Setting the density of Sn4TeSe2S5 (Cm) through the choice of biaxial strain in the (001) plane

Which biaxial strain in the (001) plane gives Sn4TeSe2S5 (Cm) a density of 4.944 g/cm³, within 0.008 g/cm³? Runs with PBEsol in VASP settle it. Runs can be done only at 0, +0.75, +1.5 and +2.25 %.

A first calculation at 0 % yields 5.059 g/cm³.

The current result is too high. Because stretching a crystal usually lowers its density, the step goes to +1.5 %. It gives 4.949 g/cm³. That meets the target 4.944 g/cm³ within the tolerance. Search complete after two runs.